Tuning the lattice parameter c of NbAlO4 (P-4m2) through the pressure

We determine, through calculations with MACE-MPA-0 in MACE 0.3.16, the pressure at which the lattice parameter c of NbAlO4 (P-4m2) equals 5.17 Å within 0.01 Å. Because the runs could be performed only at 0, 2, 4, 6 and 8 GPa, the search for the wanted value is restricted to these settings.

At 2 GPa, the initial run gives 5.25 Å. The value so far was too high. Because pressure usually shortens the lattice parameters, the next run used 4 GPa, which gave 5.22 Å. Following a linear estimate of about 7.3 GPa from the last two runs, we take the closest available setting, 8 GPa, which gives 5.17 Å. The result falls within the tolerance, which ends the search after three runs.

Each run described in this section appears in the table below, arranged in the order in which it was made.

```
pressure (GPa),c (Å)
2,5.25
4,5.22
8,5.17
```